This section looks for the pressure that gives CoNi2Pd3Si3 (I-4m2) a lattice parameter a of 3.9255 Å, within 0.0040 Å. All runs use PET-OMat-S in UPET 0.3.1. Calculations are available only at 0, 3, 6 and 12 GPa.

Run 1 is at 0 GPa and gives 3.9486 Å.
A result that is too high calls for a change of setting. The change is chosen because pressure usually shortens the lattice parameters. 6 GPa is taken next. It yields 3.9043 Å.
A linear estimate gives about 3.1 GPa. The run is made at 3 GPa, as close as the settings allow. The result is 3.9262 Å.
The target of 3.9255 Å is reached within the tolerance. The search ends after three runs.